**Searching crystals of space group Cmmm for a target maximum zone-centre phonon frequency without LO shift**

Search among 12 crystals of space group Cmmm for a maximum zone-centre phonon frequency without LO shift of 152.36 cm⁻¹ within 20.00 cm⁻¹, calculating one candidate at a time with MACE-MPA-0 in MACE. Earlier calculations give the mean nearest-neighbour distance of each candidate:

| candidate | mean nearest-neighbour distance (Å) |
|---|---|
| Hf3NbO8 | 2.18 |
| TiIrO4 | 2.00 |
| Ga2CdBi2 | 2.95 |
| TiNbO4 | 2.01 |
| Ta2S5 | 2.38 |
| Li2Ta | 2.67 |
| Ta3NbC4 | 2.23 |
| MnFe3Co2 | 2.46 |
| HfNb3S8 | 2.45 |
| LuNbO4 | 2.04 |
| HfSiO4 | 1.85 |
| Hf2TiN | 2.17 |

The choice is guided by earlier results for crystals of space group Cmmm: where the mean nearest-neighbour distance is larger, the maximum zone-centre phonon frequency without LO shift is mostly lower.

Beginning with Hf3NbO8, the result is 655.58 cm⁻¹. To bring the result down, Ga2CdBi2 was tried, having a larger mean nearest-neighbour distance of 2.95 Å. It gives 140.79 cm⁻¹. This crystal meets the target of 152.36 cm⁻¹ within tolerance. Search ends.